**Tuning the strain normal to the plane of HfAlGaMoO8 (Cm) by biaxial strain in the (010) plane**

The question is at which biaxial strain in the (010) plane the strain normal to the plane of HfAlGaMoO8 (Cm) reaches 0.804 %, to within 0.200 %. We answer it by calculation with r2SCAN in VASP. It is worth stating the constraint explicitly: the only settings available for runs are -2.4, -1.2, +1.2 and +2.4 %.

The first run, at -2.4 %, gives 1.597 %. The value so far is too high. Since a crystal that is stretched in a plane usually gets thinner across it, the next setting should lie on the side this indicates, and so we take -1.2 %, which gives 0.798 %. This is within the tolerance, and the search is complete after two runs. Between the runs, by interpolation, precisely 0.804 % corresponds to about -1.21 %.